This search goes through 9 crystals that contain arsenic to find a maximum atomic orbital moment of 0.058 μB, within 0.010 μB. We calculate the maximum atomic orbital moment with PBEsol+SOC in VASP 6.6.1 for one crystal at a time. A relaxation with PBEsol precedes these calculations and supplies the structures.

For each candidate, the maximum atomic spin moment is already known from earlier calculations:

| candidate | structure | max. spin moment of an atom (μB) |
|---|---|---|
| Co3As | Pm-3n | 1.356 |
| Eu4As2O | I4/mmm | 6.607 |
| Mn3As | Pm-3n | 1.124 |
| SrVNiAs2 | I-4m2 | 1.089 |
| SrMnNiAs2 | I-4m2 | 2.875 |
| Fe3As | Pm-3n | 2.251 |
| FeNiAs | P-62m | 1.524 |
| Mn2FeAs6C6 | P-31m | 3.842 |
| Ca2Eu2As2O | I4/mmm | 6.563 |

To choose among the candidates, the search uses what earlier results show for crystals that contain arsenic, namely that a larger maximum atomic spin moment mostly comes with a larger maximum atomic orbital moment.

For Ca2Eu2As2O, the first candidate, the calculated maximum atomic orbital moment is 0.278 μB. The result lies above the target. We therefore turn to Fe3As, whose maximum atomic spin moment of 2.251 μB is smaller, and obtain 0.051 μB. The crystal thus fulfils the condition, and the search ends after two runs.